We search 10 point defects in crystals that contain tungsten for a change in volume per atom of 3.76 %, allowing 0.07 %. The candidates are calculated one after another with PBE+D3(BJ), using VASP.

We begin from earlier calculations, which give the following distance to the site's neighbours for the candidates.

```
candidate	crystal structure	defect	mean distance to neighbours (Å)
WMoSe3S	P3m1	25% Nb	2.565
W2SeS3	P-6m2	25% Cl	2.586
W4Se7S	Pm	14.3% Bi	2.928
W2SnS6	P3m1	Se-doped, cell of 36 atoms	2.562
WMo2S6	Cm	V-doped, cell of 27 atoms	2.347
ZrWSe2S2	P3m1	12.5% Cl	2.617
TaWSeS3	P3m1	Cl-doped, cell of 24 atoms	2.480
TaWSe4	P-6m2	Mo-doped, cell of 24 atoms	2.547
W3MoSe6S2	Pm	As-doped, cell of 24 atoms	2.542
WTeSe	P6_3mc	Sb-doped, cell of 24 atoms	2.718
```

The choice is guided by earlier results for point defects in crystals that contain tungsten, in which a larger distance to the site's neighbours mostly comes with a larger change in volume per atom.

1. First, Se-doped W2SnS6 is calculated. The result is 0.53 %.
2. Since the value is too low, we choose W4Se7S with 14.3% Bi, whose distance to the site's neighbours is larger, at 2.928 Å. Its result is 3.79 %.

Since this result lies within the tolerance, this crystal is the one sought.